This section finds the strain along [100] under uniaxial stress at which FeSi2 (P4/mmm) has a density of 4.993 g/cm³, within 0.005 g/cm³. The runs use LAK in VASP. The calculations cover only the settings -1.5, -0.75, 0, +0.75 and +1.5 %.

A first run is made at -1.5 %. The result is 5.065 g/cm³. The next run uses 0 % and gives 5.015 g/cm³. This choice follows from the last result, which was too high, and from the fact that stretching a crystal usually lowers its density.

A linear estimate from the last two runs puts the target near +0.66 %. The closest available setting is +0.75 %, which gives 4.991 g/cm³. That is within the tolerance, so no further run is needed.